Volume per atom of Si3Ge3N8 (C2) as a function of strain along [100] under uniaxial stress

The volume per atom of Si3Ge3N8 (C2) was to be brought to 10.81 Å³, within 0.01 Å³, by choice of the strain along [100] under uniaxial stress. The runs used PET-OMat-S in UPET 0.3.1. The set of settings was fixed in advance at 0, +1.2, +2.4 and +3.6 %, so runs could be made at these values only.

At +3.6 %, the first run gave 10.87 Å³. So far the value had been too high. It is known that stretching a crystal usually gives it more volume. On that basis +2.4 % was chosen next, and it gave 10.81 Å³. With this the target was reached within the tolerance. The search took two runs in total.